### Which of the crystals that contain mercury has the density of states near the Fermi level I want?

The aim is a crystal with a density of states near the Fermi level of 0.438 states/eV per atom, within 0.020 states/eV per atom, chosen from 8 crystals that contain mercury. Candidates are calculated one by one with PBEsol in FLEUR. The geometries used here come from an earlier relaxation with r2SCAN, which is a different method.

Each candidate comes with a known mean atomic mass, given in this table.

<table>
<tr><th>candidate</th><th>structure</th><th>mean atomic mass (u)</th></tr>
<tr><td>CsHgBr3</td><td>cubic perovskite</td><td>115</td></tr>
<tr><td>Hg2O</td><td>Pn-3m</td><td>139</td></tr>
<tr><td>CsHgCl3</td><td>cubic perovskite</td><td>88</td></tr>
<tr><td>Hg4Te2SeS</td><td>C2/m</td><td>146</td></tr>
<tr><td>Hg5Te4Se</td><td>I4/mmm</td><td>159</td></tr>
<tr><td>SrHg2</td><td>P6/mmm</td><td>163</td></tr>
<tr><td>HgPb2</td><td>I4/mcm</td><td>205</td></tr>
<tr><td>HgPt3</td><td>Cu3Au type</td><td>196</td></tr>
</table>

I rely on a pattern seen earlier for crystals that contain mercury: those with a higher mean atomic mass mostly show a higher density of states near the Fermi level. To begin, I calculate Hg5Te4Se and obtain a density of states near the Fermi level of 0.579 states/eV per atom. That is too high, so I turn to a crystal with a lower mean atomic mass: Hg2O, at 139 u. It gives 0.239 states/eV per atom. A linear estimate from the last two runs gives a mean atomic mass of about 151 u. The closest candidate still available is Hg4Te2SeS, at 146 u, and it comes out at 0.566 states/eV per atom. After three runs, I have to stop the search here. From the results so far and the rule that guided it, the crystal I want should have a mean atomic mass between 139 u and 146 u, but none of the candidates I have not yet tried falls in that range. The closest I came was Hg4Te2SeS, with 0.566 states/eV per atom.